Among 10 films that contain oxygen, we look for an ionisation energy of 6.759 eV, within 0.100 eV, and run PBE0@PBE in GPAW 26.7.0 on one candidate at a time. Before these calculations, we relax the crystal structures with PBEsol. From earlier calculations, the band gap of each candidate is known:

| candidate | crystal structure | film | band gap (eV) |
|---|---|---|---|
| TaNO(001) | P2_1/c | 10.2 Å | 3.76 |
| NbNO(001) | P2_1/c | 7.6 Å | 3.65 |
| NaTaO3(11-20) | R3c | 11.0 Å | 5.53 |
| ZrGeO4(001) | I4_1/a | 10.5 Å | 6.66 |
| LiAlO2(001) | P4_12_12 | 11.0 Å | 6.32 |
| Al2Ge2O7(001) | C2/c | 13.7 Å | 6.08 |
| LiNbO3(11-20) | R3c | 10.3 Å | 5.75 |
| Zr3Se2O4(001) | – | 8 Å, Se at the surface | 2.57 |
| Li3Al2GaO6(100) | C2/m | 8.7 Å | 4.88 |
| Mg2CdO3(110) | I4/mmm | 6.7 Å | 3.56 |

The choice follows a trend in earlier results for films that contain oxygen: a larger band gap usually comes with a higher ionisation energy.

We begin with LiAlO2(001), which gives 8.047 eV. Since the value lies above the target, we choose a smaller band gap and calculate Li3Al2GaO6(100) (4.88 eV), which gives 6.762 eV. Li3Al2GaO6(100) yields 6.762 eV and so meets the target. The search takes two runs.